The question here is at which share of P replaced by Bi the maximum gap near the Fermi level of GaP (zinc blende) reaches 1.198 eV, within 0.060 eV. Calculations with WC in Quantum ESPRESSO are used to answer it. Prior to the calculations reported here, each structure was relaxed with HSE06. Within this work, runs are possible at 0, 3.7, 6.25 and 12.5 % and at no other settings.

First, 12.5 % is tried, giving 0.343 eV.

Because the opening run already used the outermost setting and came out too low, the search could move in one direction only. The next run used 6.25 %, with the result 1.050 eV.

Still short of the target after a step in the right direction, the search goes on to 0 %. The result is 1.455 eV.

The last two runs, joined by a straight line, place the target at about 4.0 %. At 3.7 %, the nearest setting to that, the result is 1.228 eV.

Since this result is close enough to the target of 1.198 eV, the search ends.